**Control of elastic constant C33 in Ge (P6_3/mmc) by pressure**

We determine, with PBEsol calculations in VASP, the pressure that brings the elastic constant C33 of Ge (P6_3/mmc) to 166 GPa within 2 GPa. The available settings are limited to 0, 1.5, 3 and 6 GPa.

We start at 0 GPa, which gives 153 GPa. With the extreme setting already giving too low a value, only settings in one direction are left to test. Next is 1.5 GPa, with a result of 166 GPa. The target value 166 GPa is reached within the tolerance, which ends the search.